Which biaxial strain in the (100) plane gives ZnCdHg2S4 (Amm2) the right mean nearest-neighbour distance

The question here is at which biaxial strain in the (100) plane the mean nearest-neighbour distance of ZnCdHg2S4 (Amm2) reaches 2.429 Å, within 0.002 Å. We'll answer it with PBEsol calculations in VASP. We can only run it at 0, +1.5, +3 and +4.5 %, so those are the settings to pick from.

We start at +1.5 % and get 2.444 Å. So far the result is too high. The physics helps here: stretching a crystal usually moves its atoms apart. Following that, we pick 0 %, which comes out at 2.430 Å. That lands inside the tolerance around the target of 2.429 Å, so we stop.